To find which of 12 sheets that contain tellurium comes within 0.07 eV of a minimum direct gap of 1.06 eV, I ran r2SCAN+rVV10 in VASP for one candidate at a time. Previous calculations provide the mean nearest-neighbour distance for all candidates, as follows:

```
candidate,form,mean nearest-neighbour distance (Å)
MoTeSe,2 layers,2.60
Ge2TeSe,2 layers,2.63
InGeSbTe4,single layer,2.94
SnSb2Te2Se2,single layer,2.90
BiSbTe2S,single layer,2.97
W2Te3S,2 layers,2.56
GeSb2Te3S,single layer,2.89
W2TeS3,2 layers,2.45
CdMoTeO6,2 layers,1.86
ScTeCl,single layer,2.45
WTe2,3 layers,2.72
SnSb2Te4,2 layers,3.06
```

For sheets that contain tellurium, earlier results show a smaller minimum direct gap mostly in those with a larger mean nearest-neighbour distance. The search follows this.

I started with InGeSbTe4. Its minimum direct gap comes out as 0.90 eV.

Since the value is too low, the next choice is GeSb2Te3S, whose mean nearest-neighbour distance is smaller at 2.89 Å. The result is 0.58 eV.

Contrary to expectation from mean nearest-neighbour distance, the result for GeSb2Te3S lies further from the target. The search continues with another candidate. Since the value is too low, the next choice is WTe2, whose mean nearest-neighbour distance is smaller at 2.72 Å. The result is 1.10 eV.

This crystal is the one being sought, so the search ends after three runs.